At which biaxial strain in the (111) plane does the mean nearest-neighbour distance of Nb3Si (Pm-3n) come to 2.6312 Å, within 0.0020 Å? Calculations with r2SCAN, run in VASP, are used to answer this. Runs can be performed at the following settings only: -2.4, -1.2, 0, +1.2 and +2.4 %.

At 0 %, the first result is 2.6227 Å.

So far the result is too low. It is known that stretching a crystal usually moves its atoms apart. The next setting was therefore +2.4 %, which gave 2.6406 Å.

A straight line through the two latest results meets the target at about +1.1 %. The setting +1.2 % is taken as nearest and gives 2.6314 Å.

The target is reached within the tolerance, and the search is stopped.